### Search among films with (010) faces for a given density of states near the Fermi level

Of 13 films with (010) faces, the one whose density of states near the Fermi level equals 0.37 states/eV per atom to within 0.04 states/eV per atom is to be identified. Calculations are done singly, with PBE using Quantum ESPRESSO.

For each candidate, the mean nearest-neighbour distance is available from earlier work and is summarised here.

```
candidate        crystal structure                    film  mean nearest-neighbour distance (Å)
Hf2Nb3(010)                   Fmmm                   4.9 Å                               2.7647
ZrHfSi2(010)                Pmc2_1                   5.3 Å                               2.5670
TiNb2Mo(010)                     –  9 Å, Ti at the surface                               2.7597
PdPtSi2(010)                Pmc2_1                  12.2 Å                               2.4170
ZrTiNbN3(010)                 Imm2                   6.6 Å                               2.1267
CrAs(010)                        –  7 Å, As at the surface                               2.4685
ZrTiSi4(010)                  Amm2                   5.4 Å                               2.5191
Zr3Ru2WSi3(010)               Amm2                  11.9 Å                               2.5757
PdPtGe2(010)                Pmn2_1                   5.8 Å                               2.5221
TiSi(010)                     Pnma                  11.0 Å                               2.4619
TiVO4(010)                    Cmmm                   9.9 Å                               1.8922
NiSi(010)                     Pmmn                   4.9 Å                               2.3188
ZrTiN2(010)                   Pmmn                   8.9 Å                               2.1267
```

Among films with (010) faces, a larger mean nearest-neighbour distance has in earlier results mostly gone with a higher density of states near the Fermi level, and the selection is made accordingly.

Starting with Hf2Nb3(010), the result was 1.49 states/eV per atom.

Too high. Following the rule of thumb, TiVO4(010) was chosen next for its smaller mean nearest-neighbour distance of 1.8922 Å, and it gave 0.35 states/eV per atom.

This identifies the crystal in question, and no further candidates were examined.